The task is to set the strain along [1-100] under uniaxial stress so that the mean nearest-neighbour distance of HfTa2C3 (P-3m1) is 2.223 Å, give or take 0.001 Å. We use PBEsol calculations in VASP. The runs are limited to -1.5, -1, -0.5 and 0 %.

We start at 0 %. The result is 2.238 Å. It is known that stretching a crystal usually moves its atoms apart. The current value is too high, so the next setting was -0.5 %. This run gave 2.232 Å. The last step helped, but it was too small. The next run is at -1 %, further on. It gives 2.227 Å. A linear estimate from the last two runs gives about -1.40 %. The closest setting we have is -1.5 %. The run there gives 2.222 Å. So the target of 2.223 Å is met within the tolerance. It took four runs.

Every run from the steps above appears in the table below, with the first run at the top.

```
strain (%)  mean nearest-neighbour distance (Å)
0                                         2.238
-0.5                                      2.232
-1                                        2.227
-1.5                                      2.222
```